The target is a Debye temperature of 360.4 K, within 6.0 K. The candidates are 8 crystals that contain arsenic. Each run uses PBE+D3(BJ) in SIESTA on one candidate.

The following table gives the mean atomic mass of each candidate, known beforehand.

| candidate | mean atomic mass (u) |
|---|---|
| RbLuAsI (R3m) | 115.56 |
| KSr2AsBr2 (P-6m2) | 74.84 |
| Al2SbAs (P3m1) | 62.66 |
| Mg2AsCl (R3m) | 39.75 |
| InBAsP (R3m) | 57.88 |
| Al4SbAs3 (P-43m) | 56.81 |
| Ga4SbAsP2 (P-42m) | 67.19 |
| Al2SbAs (P-4m2) | 62.66 |

Within crystals that contain arsenic, the Debye temperature is mostly lower where the mean atomic mass is higher. This rule from earlier results directs the search. KSr2AsBr2 is calculated first. It gives 201.5 K. The target is higher than this. A lower mean atomic mass is needed. Al4SbAs3, with 56.81 u, yields 356.8 K. The result matches the target of 360.4 K within the tolerance. The search ends with this crystal.